I looked for a crystal among 8 crystals of space group Cmm2 that contain cobalt with a maximum atomic spin moment of 2.70 μB, give or take 0.05 μB. Each candidate was calculated in turn with PBE in VASP 6.6.1. Earlier calculations already give the mean nearest-neighbour distance for all candidates. Here they are:

```
candidate   mean nearest-neighbour distance (Å)
Co7Ru                                    2.4791
Co7Cu                                    2.4726
FeCo7                                    2.4698
MnFe2Co8Ni                               2.4630
MnCoF4                                   2.0632
Fe8Co5Pd3                                2.4438
MnFe4Co3                                 2.4485
MnFeCo2                                  2.4409
```

The choice follows a trend seen earlier among crystals of space group Cmm2 that contain cobalt, where a larger mean nearest-neighbour distance mostly goes with a smaller maximum atomic spin moment. The first candidate is MnFe2Co8Ni, and its maximum atomic spin moment comes out as 2.88 μB. Too high. I moved to Co7Ru, whose mean nearest-neighbour distance is larger at 2.4791 Å, and got 1.64 μB. Too low. I moved to FeCo7, whose mean nearest-neighbour distance is smaller at 2.4698 Å, and got 2.55 μB. After three runs, the search ends without a match. Going by the results so far and the rule I used to pick candidates, the crystal I am after should have a mean nearest-neighbour distance between 2.4630 Å and 2.4698 Å, but none of the untried candidates falls in that range. The closest I got was FeCo7, at 2.55 μB.